# Search for a prescribed elastic constant C33 among crystals of space group P4/mmm

The target is an elastic constant C33 of 289.8 GPa within 9.0 GPa. Candidates are 13 crystals of space group P4/mmm, calculated successively with PBEsol in VASP 6.6.1.

Previously calculated volumes per atom of the candidates are given below.

```
candidate	volume per atom (Å³)
NaCdO2	12.112
YAlAs2	21.768
NiRu	11.912
Sr2HfNbO6	13.362
TiTaW2	16.070
CuAgPt2	14.570
HfZn2Ga	15.728
RbAu3IBrCl2	26.882
VAu3	16.103
HfTaCN	11.163
Mg5ZnS6	17.106
Ba2NbVO6	12.960
ZrAlC2	11.505
```

Among crystals of space group P4/mmm, a larger volume per atom has mostly gone with a lower elastic constant C33 in earlier results, and this guides the search.

ZrAlC2 is tried first, with an elastic constant C33 of 331.4 GPa. To lower the result, the next candidate has a larger volume per atom: Ba2NbVO6 at 12.960 Å³, yielding 295.8 GPa. This crystal fulfils the requirement, and the search is complete after two runs.